We seek the pressure at which La4NiPdO8 (C2/m) has a lattice parameter b of 3.9129 Å, to within 0.0030 Å, and we use PBE in the unnamed plane-wave code to find it. The setting must come from the list 0, 1.5, 3 and 4.5 GPa, as these are the only values at which a run is possible.

We start the search at 0 GPa, which gives 3.9295 Å.

So far the value is too high. Given that pressure usually shortens the lattice parameters, the search turns to 3 GPa, where the calculation yields 3.9046 Å.

A straight line through the two latest runs meets the target near 2.0 GPa. The closest setting on offer is 1.5 GPa. It returns 3.9175 Å.

The settings 1.5 GPa and 3 GPa are neighbours, and the target 3.9129 Å lies between their results, yet neither result falls within the tolerance. The closer of the two is 1.5 GPa, with 3.9175 Å. A straight line between the two results reaches the target at about 2.0 GPa.